Adjustment of biaxial strain in the (110) plane to reach a chosen density for InAs (zinc blende)

This section determines the biaxial strain in the (110) plane at which the density of InAs (zinc blende) reaches 5.18 g/cm³, within 0.01 g/cm³. The answer is obtained from PBE calculations in SIESTA 5.4.2. The available runs are restricted to the settings 0, +0.75, +1.5 and +2.25 %.

The first run, at 0 %, gives 5.24 g/cm³. The last value was too high. Because stretching a crystal usually lowers its density, the search continued at +0.75 %, where the value is 5.19 g/cm³. This lies within the tolerance, and the search is complete after two runs.